We looked for a crystal with a maximum zone-centre phonon frequency without LO shift of 476.2 cm⁻¹, within 20.0 cm⁻¹, among 13 crystals that contain oxygen. Each candidate was calculated in turn with MACE-MPA-0 in MACE 0.3.16.

The table below lists the mean atomic mass of the candidates, which was known before the search began.

| candidate | structure | mean atomic mass (u) |
|---|---|---|
| SrCaZrSnO6 | P4/mmm | 43.36 |
| Si3Sn9O16 | C222 | 50.31 |
| Sc2AlRuO6 | I4/m | 31.40 |
| ZrSO | I-4m2 | 46.43 |
| NaLaTi2O6 | Pmm2 | 35.36 |
| HfNbRu2O8 | C2/m | 50.13 |
| HfTi2NbO8 | Cmm2 | 41.26 |
| ZnSnO3 | Cm | 46.42 |
| SrNbAl2O6 | P-3m1 | 33.05 |
| SrSnO2 | R3m | 59.58 |
| BeSO4 | F-43m | 17.51 |
| LaVPb2O6 | Pmm2 | 70.02 |
| In2Cu2O5 | P6_3/mmc | 48.53 |

For crystals that contain oxygen, earlier work had found that the maximum zone-centre phonon frequency without LO shift tended to be lower when the mean atomic mass was higher. This served as a guide in choosing candidates.

1. Starting with HfNbRu2O8, the calculation gave 650.7 cm⁻¹.
2. Since the result was too high, the search moved to SrSnO2, a crystal with a higher mean atomic mass of 59.58 u. Its value was 483.9 cm⁻¹.

It was thus the crystal that had been looked for, with a result matching the target of 476.2 cm⁻¹.